In this part we want to find which of 15 crystals that contain oxygen has a mean nearest-neighbour distance of 2.043 Å, within 0.020 Å. The mean nearest-neighbour distance is calculated for one candidate at a time with rigid-ion Morse in LAMMPS 22 Jul 2025. Here is the mean atomic mass of each candidate, which is known before the search starts.

```
candidate       structure  mean atomic mass (u)
TiSiGe2O8            Pmmn                 29.10
ZrTiSiSnO8            P-1                 34.49
SrCaZr2O6          P4/mmm                 40.61
ZrGe2O6             P-31m                 36.94
CaZn5O6                R3                 38.58
BaSrZr2O6            Imm2                 50.34
LiAlO2               P3m1                 16.48
BaCaGe2O6          P4/mmm                 41.87
ZrTi3O8              C2/m                 30.23
ZrTi2SnO8             I-4                 36.14
Zr6SiGeO16             C2                 37.67
Mg2Zn2Ge3SnO12         R3                 35.40
TiSiO4               Ima2                 23.32
Ca2ZrTiO6            C2/m                 31.52
MgTiO3             I4/mcm                 24.03
```

Among crystals that contain oxygen, earlier results show that a larger mean nearest-neighbour distance is mostly found where the mean atomic mass is higher. This guided our choice. The first candidate is Mg2Zn2Ge3SnO12, and its mean nearest-neighbour distance comes out as 1.906 Å. The result is too low. BaCaGe2O6, with a mean atomic mass of 41.87 u, is a candidate with a higher mean atomic mass, and it gives 2.053 Å. This crystal fits the target of 2.043 Å, and the search ends after two runs.